**The strain along [0001] under uniaxial stress that gives ScGeSb3S7 (P3m1) a chosen band gap**

At which strain along [0001] under uniaxial stress does the band gap of ScGeSb3S7 (P3m1) reach 0.62 eV? A deviation of 0.01 eV is allowed. The runs use rVV10 in the unnamed code. The settings at which a calculation may be performed are restricted to -3, -2, -1 and 0 %.

The first result is 0.69 eV. It comes from the run at 0 %.
An end setting was tried first, and the value was too high. The remaining settings all lie on one side of it. Next comes −1 %, which gives 0.64 eV.
Progress, but not enough. The next run goes further, to −2 %. The result is 0.58 eV.
Between −2 % and −1 % there is no other setting. The target, 0.62 eV, falls between their results. Neither is close enough. The best result is 0.64 eV, from −1 %. Interpolating linearly gives an estimate of about −1.3 %.